Finding the share of Se replaced by S at which Ga2TeSe2 (I4_1md) reaches a target volume per atom

The aim was to find the share of Se replaced by S that brings the volume per atom of Ga2TeSe2 (I4_1md) to 27.1 Å³, within a tolerance of 0.2 Å³, on the basis of HSE06 calculations carried out in VASP 6.6.1. Runs can be carried out only at 0, 25, 50, 75 and 100 %, with no intermediate settings.

At 50 %, the initial run returns 27.8 Å³. As the value exceeds the target and one run alone gives no indication of direction, we tried 0 % next and obtained 29.4 Å³.

A straight line through the last two runs reaches the target at about 72 %. The nearest available setting is 75 %, which gives 27.0 Å³. The value is within the tolerance, which ends the search.